At what pressure does the volume per atom of W3MoSi8 (C2/m) reach 13.39 Å³ within 0.02 Å³? Runs with PBE in CP2K 2026.2 settle this. Calculations are available only at 0, 2, 4 and 8 GPa, so the answer must be chosen from these settings.

At 2 GPa, the starting point, the result is 13.51 Å³. It is known that pressure lowers the volume per atom. The present value is too high, so the search moves to 8 GPa and obtains 13.17 Å³.

From a linear estimate based on the last two runs, the target should lie near 4.1 GPa. The run at 4 GPa, the nearest available setting, gives 13.39 Å³. The target is reached at 4 GPa, where the value is 13.39 Å³. In all, three runs were needed.